Among 8 sheets that contain oxygen, a crystal with an ionisation energy of 6.7 eV is sought, with a tolerance of 0.1 eV. Each candidate is calculated in turn, using optB86b-vdW in VASP 6.6.1. The structures were not relaxed at the level used here. They were relaxed beforehand with PBE+D3(BJ). The table below lists the band gap for each candidate. The values come from earlier calculations.

```json
[
  {"candidate": "ZnWO4", "form": "single layer", "band gap (eV)": 3.545},
  {"candidate": "SnPbO2", "form": "4 layers", "band gap (eV)": 0.847},
  {"candidate": "AgNO2", "form": "2 layers", "band gap (eV)": 1.145},
  {"candidate": "CaH2O2", "form": "4 layers", "band gap (eV)": 3.392},
  {"candidate": "SnO", "form": "3 layers", "band gap (eV)": 0.529},
  {"candidate": "MgH2O2", "form": "single layer", "band gap (eV)": 2.956},
  {"candidate": "Tl2O", "form": "4 layers", "band gap (eV)": 0.823},
  {"candidate": "LaIO", "form": "single layer", "band gap (eV)": 3.399}
]
```

Earlier results for sheets that contain oxygen point to a relation between band gap and ionisation energy. A larger band gap mostly comes with a higher ionisation energy. The search is guided by this relation.

The first candidate, CaH2O2, gives 4.9 eV.

Since the result is too low, ZnWO4 is chosen next for its larger band gap of 3.545 eV. It yields 7.8 eV.

Since the result lies above the target, a crystal with a smaller band gap is taken next: LaIO, at 3.399 eV, which gives 6.7 eV.

The result meets the target of 6.7 eV within the tolerance. This crystal is the one sought, and the search ends after three runs.